This search covers 9 crystals of two elements. It looks for a density of 5.24 g/cm³, within 0.10 g/cm³. Each run is an r2SCAN+D3(BJ)-ATM calculation in the unnamed plane-wave code for a single candidate.

The table lists the known mean atomic mass of each candidate.

```
candidate          mean atomic mass (u)
CaSe (rock salt)                  59.52
Sc2C (I4_1/amd)                   33.97
RuSe2 (P6_3/mmc)                  86.34
TeO3 (R-3c)                       43.90
Ag2S (Pn-3m)                      82.60
NbSe2 (P6_3/mmc)                  83.62
TaC (zinc blende)                 96.48
CdSe (P4_2/mnm)                   95.69
AlN (wurtzite)                    20.49
```

For crystals of two elements, earlier results link the mean atomic mass to the density. A higher mean atomic mass mostly means a higher density. Candidates are chosen accordingly.

Run 1: CaSe. Result: 3.84 g/cm³.

The result falls short. The search moves to a higher mean atomic mass. The candidate is NbSe2, at 83.62 u. The result is 6.15 g/cm³.

A straight line through the last two results puts the target at a mean atomic mass of about 74.13 u. Among those left, Ag2S comes nearest, at 82.60 u. It gives 5.32 g/cm³.

This crystal is the one sought. The search ends after three runs.